The aim was to find which of 14 sheets that contain tellurium had an in-plane Young's modulus of 38.0 N/m, within 2.0 N/m. The in-plane Young's modulus was calculated for one candidate at a time with PET-OMAD-S in UPET. The table below records the mean nearest-neighbour distance of each candidate, taken from earlier calculations.

| candidate | mean nearest-neighbour distance (Å) |
|---|---|
| Ga2TeSe | 2.498 |
| W2MoTe3S3 | 2.508 |
| Al2TeSe | 2.549 |
| In2TeSe | 2.734 |
| Ga3InTe2SeS | 2.497 |
| SbAsTe2Se | 2.866 |
| SnTeSe | 2.797 |
| WTe2 | 2.720 |
| Ga4Te2SeS | 2.459 |
| ScSbTe2Se | 2.873 |
| SnTe | 2.895 |
| MoTe2 | 2.713 |
| Sc2GeTe2Se2 | 2.709 |
| Sc2Te2Se | 2.807 |

Earlier results for sheets that contain tellurium showed that those with a larger mean nearest-neighbour distance mostly had a lower in-plane Young's modulus. This trend guided the choice of candidates. For Ga4Te2SeS, the first candidate, the result was 59.7 N/m. Since the value exceeded the target, Al2TeSe was chosen for its larger mean nearest-neighbour distance of 2.549 Å. Its result was 56.5 N/m. The result lay above the target. The next candidate, Sc2GeTe2Se2, had a larger mean nearest-neighbour distance (2.709 Å) and gave 94.2 N/m. For Sc2GeTe2Se2, the value went the wrong way despite the rule of thumb. The mean nearest-neighbour distance alone did not decide the outcome, and the search went on. Since the value exceeded the target, SnTe was chosen for its larger mean nearest-neighbour distance of 2.895 Å. Its result was 36.3 N/m. This was the crystal sought, and the search for 38.0 N/m ended after four runs.